Al3Pt2 (P-3m1): setting the lattice parameter a by pressure

Calculations in GPAW with r2SCAN are used here. They should find the pressure at which Al3Pt2 (P-3m1) reaches a lattice parameter a of 4.098 Å, within 0.006 Å. Each run must use one of the listed settings. These are 0, 4, 8, 12 and 16 GPa.

First try: 8 GPa. This gives 4.152 Å. Here the result is too high. It is known that pressure usually shortens the lattice parameters. Following this, we try 12 GPa. It yields 4.125 Å. Draw a straight line through the last two results. It hits the target at about 16.0 GPa. We run the nearest setting, 16 GPa, and get 4.099 Å. This is within the tolerance. The search ends.